From a set of 12 crystals that contain arsenic, a crystal with a band gap of 0.80 eV, within 0.08 eV, is to be found. For this, HSE06 calculations in the unnamed plane-wave code are carried out on one candidate after another. The underlying structures are those obtained from an earlier relaxation with PBEsol. The mean atomic mass is already known for each candidate and is listed in the following table.

| candidate | mean atomic mass (u) |
|---|---|
| Ga2AsP (P3m1) | 61.3 |
| GaAs (wurtzite) | 72.3 |
| VCoAsO6 (Cc) | 31.2 |
| Al3In3SbAs4P (Cm) | 73.2 |
| B4Sb3As (Amm2) | 60.4 |
| Al2Ga2SbAs3 (Amm2) | 67.5 |
| TiNbAs2Cl2 (P2/m) | 60.3 |
| Al4GaAs5 (R3m) | 55.2 |
| SmCoAsF (P4/nmm) | 75.8 |
| Y2BeAs2Te (P-6m2) | 77.4 |
| Ga5AsP4 (R3m) | 54.7 |
| Al2In2Sb3As (Cmm2) | 90.5 |

The choice of the next candidate is guided by earlier results for crystals that contain arsenic, in which a higher mean atomic mass is mostly accompanied by a smaller band gap.

1. The search starts with Al4GaAs5, for which the calculation gives 2.03 eV.
2. This is above the target, so a crystal with a higher mean atomic mass is taken next. The choice is Y2BeAs2Te, whose mean atomic mass is 77.4 u, and it gives 1.40 eV.
3. Since the value exceeds the target, the next candidate should have a higher mean atomic mass. The calculation for Al2In2Sb3As, whose mean atomic mass is 90.5 u, gives 0.86 eV.

This crystal is therefore the one sought, and the search ends here.